The question here is which share of Ni replaced by Au gives FeNi6Pt (P4/mmm) a density of states near the Fermi level of 1.185 states/eV per atom, within 0.006 states/eV per atom, and we settled it with PBEsol calculations in VASP. The available runs are restricted to 0, 4.17, 8.33 and 16.67 %, and intermediate settings were not computed.

The search began at 0 %, where the value is 1.229 states/eV per atom. With the first run at an extreme setting giving too high a value, there was only one way to go, and 4.17 % was run next, giving 1.187 states/eV per atom. The target, 1.185 states/eV per atom, is thus reached within the tolerance after two runs, and the search ends.